At which biaxial strain in the (100) plane does TiO2 (P4_2/mnm) reach a volume per atom of 10.74 Å³, to within 0.04 Å³? This is settled by rigid-ion Morse calculations run in LAMMPS. Runs can be done at -3, -1.5, 0, +1.5 and +3 % only.

First run at 0 %: 10.47 Å³. With the value too low and the fact that stretching a crystal usually gives it more volume, +1.5 % is the next setting to run. It yields 10.64 Å³. The target should fall at about +2.4 %, going by a straight line through the last two runs. +3 % is the nearest available choice and gives 10.82 Å³. Search ends without a match. The target of 10.74 Å³ lies between the results for +1.5 % and +3 %, which are neighbouring settings, but neither is within tolerance. Closest is +3 % at 10.82 Å³. A straight line between the two results reaches the target at about +2.3 %.